# Searching crystals that contain barium for a given maximum instantaneous d-shell moment

Task: search 13 crystals that contain barium for a maximum instantaneous d-shell moment of 1.87 μB within 0.05 μB, running PBEsol+DMFT in w2dynamics 1.1.5 on the bands of Quantum ESPRESSO 7.5 for one candidate at a time. Before these calculations, the crystal structures were relaxed with HSE06. The calculations assume a paramagnet at 600 K.

From earlier calculations, the candidates have the following values of maximum lasting d-shell moment.

| candidate | structure | max. lasting moment of a d shell (μB) |
|---|---|---|
| BaY2NiO5 | Immm | 1.8 |
| Ba2LuRuO6 | Fm-3m | 2.3 |
| BaNbNO2 | P4mm | 0.0 |
| Ba2CuP2O8 | C2/m | 0.9 |
| BaCaInRuO6 | F-43m | 2.4 |
| Ba2RuBO6 | Fm-3m | 2.3 |
| Ba2LaRuO6 | R-3 | 2.4 |
| Ba2LaRuO6 | P-1 | 2.4 |
| BaNiO2 | Cmcm | 1.8 |
| Ba2AlRuO6 | Fm-3m | 2.3 |
| Ba2RuBiO6 | Fm-3m | 2.5 |
| Ba2ScRuO6 | Fm-3m | 2.3 |
| BaCaAlRuO6 | F-43m | 2.3 |

Guide: in earlier results for crystals that contain barium, the maximum instantaneous d-shell moment is mostly larger where the maximum lasting d-shell moment is larger. The search begins with BaCaInRuO6, giving 2.67 μB. The result is above the target, so we move to a smaller maximum lasting d-shell moment and take BaNiO2, at 1.8 μB. Result: 1.88 μB. This is the one looked for. It agrees with 1.87 μB within the tolerance.